The question here is which of 11 crystals that contain carbon has a density of 3.1 g/cm³, to within 0.4 g/cm³. I calculated the density of the candidates one after another with PW91, using SIESTA.

The mean atomic mass of each candidate is already known and is listed in the table below.

| candidate | mean atomic mass (u) |
|---|---|
| ZrTaC2 (Imma) | 74.05 |
| Ge2PbC (P-6m2) | 91.12 |
| TaC (rock salt) | 96.48 |
| CO2 (P3_221) | 14.67 |
| Ti4AlCN4 (R3m) | 28.65 |
| Si2GeC (Pm) | 35.20 |
| BC2O (P222_1) | 12.71 |
| HfC (rock salt) | 95.25 |
| ZrTaC2 (R-3m) | 74.05 |
| TiCrCN (Cm) | 31.47 |
| TaNbC2 (P4/mmm) | 74.47 |

I chose candidates using a trend seen in earlier results for crystals that contain carbon: those with a higher mean atomic mass mostly also have a higher density. The first candidate was Si2GeC, for which I obtained a density of 3.7 g/cm³. Since the result is above the target, the next candidate was TiCrCN, with a lower mean atomic mass of 31.47 u. This gave 5.6 g/cm³. The calculation for TiCrCN departs from the rule of thumb, moving away from the target. Other factors besides the mean atomic mass evidently play a role. I proceeded with the search. With the result too high, I selected BC2O, which has a lower mean atomic mass of 12.71 u. It yielded 2.9 g/cm³. With this result inside the tolerance, I identified this crystal as the one sought.